### Matching a target density among crystals that contain tin

The search looked for a density of 8.3 g/cm³, within 0.2 g/cm³, among 12 crystals that contain tin. Each candidate was calculated in turn in UPET at the PET-OMat-S level. The mean atomic mass was already known for each candidate and is listed below.

```
candidate          mean atomic mass (u)
Ge5Sn2C5 (Pm)                     55.05
LaPdSn (P-62m)                   121.35
Si3Ge3SnC (Pm)                    54.11
SiSn4 (R-3m)                     100.58
ZnCdSnPb2Se5 (Cm)                110.58
Cu2AuSn3 (P-3m1)                 113.37
SiGe4Sn3 (P-43m)                  84.34
Si8Sn3C (C222)                    49.40
ZnCu2SnSe3S (Cm)                  72.52
V4W4Si3Sn (P-43m)                 95.17
Nb6AlSn (Pm-3)                    87.89
Ag2SnPbO4 (P-6m2)                 75.71
```

Among crystals that contain tin, a higher mean atomic mass had mostly gone with a higher density in earlier results. The choice was guided by this.

First, ZnCdSnPb2Se5 was taken, giving a density of 6.8 g/cm³. The result was too low, so a crystal with a higher mean atomic mass was taken next: LaPdSn, whose mean atomic mass is 121.35 u. It gave 8.3 g/cm³. This crystal matched the target of 8.3 g/cm³, and the search was ended after two runs.